Which of 12 crystals that contain tellurium has a density of 3.9 g/cm³, within 0.1 g/cm³? We calculate the density one candidate at a time with r2SCAN in VASP.

The following table gives the known mean atomic mass for each candidate.

```json
[
  {"candidate": "K2In2TeSO2", "structure": "Pmm2", "mean atomic mass (u)": 62.44},
  {"candidate": "In6TeSe2S12", "structure": "I4/m", "mean atomic mass (u)": 64.72},
  {"candidate": "Li8TeO3", "structure": "Pm-3m", "mean atomic mass (u)": 19.26},
  {"candidate": "GeSb2Te3Se", "structure": "Imm2", "mean atomic mass (u)": 111.13},
  {"candidate": "MgTe", "structure": "P6_422", "mean atomic mass (u)": 75.95},
  {"candidate": "Sn3Te2S", "structure": "I4/mmm", "mean atomic mass (u)": 107.23},
  {"candidate": "Cd4Te3Se", "structure": "Amm2", "mean atomic mass (u)": 113.93},
  {"candidate": "Zn3Be2TeS4", "structure": "R3m", "mean atomic mass (u)": 47.00},
  {"candidate": "ScGeBiTe4", "structure": "Cmme", "mean atomic mass (u)": 119.57},
  {"candidate": "InTe", "structure": "I4/mmm", "mean atomic mass (u)": 121.21},
  {"candidate": "ZnHg3Te4", "structure": "Amm2", "mean atomic mass (u)": 147.19},
  {"candidate": "MgZn3Te2S2", "structure": "P3m1", "mean atomic mass (u)": 67.47}
]
```

The search relies on earlier results for crystals that contain tellurium, in which a higher mean atomic mass mostly comes with a higher density.

The search begins with ZnHg3Te4. Its density is 7.2 g/cm³. Too high. We therefore turn to K2In2TeSO2, whose mean atomic mass is lower at 62.44 u, and obtain 3.9 g/cm³. This crystal meets the criterion, and the search closes.